At which share of Br replaced by Cl does the volume per atom of CuBr (zinc blende) reach 21.81 Å³, within 0.20 Å³? Calculations with PET-OMAD-S in UPET answer this. Sampling is restricted to 0, 25, 50, 75 and 100 %, with nothing in between.

The search begins at 25 %, with a result of 20.93 Å³. Since the value is too low and a single run cannot tell the direction, 50 % is tried next, giving 20.08 Å³. On the other side, at 0 %, the value is 21.80 Å³, after the last step went the wrong way. The target of 21.81 Å³ is met within the tolerance, and the search is complete after three runs.